**Biaxial strain in the (0001) plane as a route to a target volume per atom in SiC (R3m)**

The question here is the biaxial strain in the (0001) plane at which SiC (R3m) attains a volume per atom of 11.223 Å³, within 0.040 Å³, and it is answered by calculations with Tersoff in LAMMPS 22 Jul 2025. Runs could be performed at 0, +1.5, +3 and +4.5 % and at no other settings.

To begin with, a run at 0 % gives 10.355 Å³. Here the value was too low, and stretching a crystal usually gives it more volume. The next setting chosen on that basis was +3 %, giving 10.917 Å³. The last two runs, joined by a straight line, point to about +4.6 %. The closest available setting, +4.5 %, gives 11.208 Å³. Since this is within the tolerance of the target value, the search was complete after three runs.